Runs with PBE in VASP 6.6.1 are used to find the strain along [001] under uniaxial stress at which PbTe (rock salt) reaches a uniaxial stress of 1.7 GPa. A deviation of up to 0.2 GPa is accepted. We can run at -2, -1, +1 and +2 %. No other settings are possible.

The search begins with a run at +1 %, which gives 1.0 GPa. The value so far is too low. We know that more stretching needs more tensile stress. This points to +2 % as the next setting. It gives 1.8 GPa. This is close enough to the target of 1.7 GPa. The search is complete. Exactly 1.7 GPa would fall at about +1.88 %, interpolated between the runs.